Question: at which pressure does the volume per atom of NiRuGe2 (Pmn2_1) reach 13.25 Å³, within 0.05 Å³? Calculations with PBEsol in VASP answer it. Runs are possible only at 0, 5, 10 and 15 GPa.

At 15 GPa, the first result is 12.96 Å³. With the value too low, the search turns to 5 GPa, because pressure lowers the volume per atom. The run gives 13.55 Å³. A straight line through the last two results puts the target at roughly 10.1 GPa. At 10 GPa, the nearest setting available, the value is 13.24 Å³. The value falls within the tolerance. No further run is needed.